Selecting among crystals of space group Pm-3m by shear modulus

Which of 11 crystals of space group Pm-3m has a shear modulus of 29 GPa, within 6 GPa? To answer this, the shear modulus is calculated with PET-MAD-S 1.6 in UPET for one candidate after another.

Earlier calculations give the volume per atom of each candidate, as listed below.

```
candidate  volume per atom (Å³)
Sc3TiN4                   10.79
Cu4Br3Cl                  18.39
Sc3HfN4                   11.32
BaSr3S4                   29.14
Y3AlP4                    21.92
La4SbAs3                  30.69
Sc3CdC                    18.56
Y4PSe3                    23.62
Sc3PbC                    18.81
Sc3ZrN4                   11.48
CaB6                      10.05
```

For crystals of space group Pm-3m, earlier results indicate that the shear modulus is mostly lower where the volume per atom is larger. The choice of candidates follows this trend.

We start with Sc3PbC, which gives 69 GPa. The result is above the target. We therefore move to a crystal with a larger volume per atom, namely Y4PSe3 (23.62 Å³), which gives 33 GPa. The result lies within the tolerance, which makes this the crystal the search set out to find.